**Finding the strain along a shortest lattice vector under uniaxial stress that gives ZrS2 (single layer) a chosen mean nearest-neighbour distance**

The question here is at which strain along a shortest lattice vector under uniaxial stress the mean nearest-neighbour distance of ZrS2 (single layer) reaches 2.562 Å, to within 0.001 Å. We answer it with PBE calculations in VASP. We can run calculations at 0, +1, +2 and +4 % and at no other settings.

The first run, at 0 %, gives 2.574 Å.

With the first run at the end of the available range and its result too high, the search can only move one way. Next is +2 %, which gives 2.568 Å.

A straight line through the last two runs reaches the target at about +4.0 %. The nearest available setting is +4 %, which gives 2.562 Å.

The result lies within the tolerance, which ends the search after three runs.